# Finding the pressure that gives TiC (rock salt) a chosen volume per atom

In this search, the setting that changes is the pressure, and the goal is a volume per atom of 9.75 Å³ for TiC (rock salt), within 0.02 Å³. All runs use PBEsol in Quantum ESPRESSO 7.5. It helps to keep in mind that the calculations cover just 0, 4, 8 and 12 GPa, and nothing beyond these settings.

Starting at 0 GPa, the calculation returns 9.89 Å³.

The value so far is too high. Since pressure lowers the volume per atom, the next setting to try is 8 GPa, on the side this points to. It gives 9.61 Å³.

A straight line through the last two runs reaches the target at about 4.0 GPa. The nearest available setting is 4 GPa, which gives 9.75 Å³.

This result is within the tolerance, which brings the search to an end.

The following table gathers the runs from the account above, from first to last.

```
pressure (GPa)  volume per atom (Å³)
0                               9.89
8                               9.61
4                               9.75
```